Using PBEsol in VASP, we look for the biaxial strain in the (100) plane at which Al2SbAs (Cm) has a strain normal to the plane of -0.692 %, give or take 0.090 %. Calculations are only available at the following settings: -1.6, -0.8, +0.8 and +1.6 %.

The first run, at -0.8 %, gives 0.450 %. So far the result is too high. We know that a crystal that is stretched in a plane usually gets thinner across it, and that points the search toward +1.6 %. The run with +1.6 % gave -0.861 %.

Since the target falls between the runs at -0.8 % and +1.6 %, the next run is at +0.8 %, in between. That gives -0.435 %. The target of -0.692 % lies between the results for +0.8 % and +1.6 %, which are neighbouring settings, but neither is within the tolerance. The closer one is +1.6 %, with -0.861 %. A straight line between the two results reaches the target at about +1.28 %.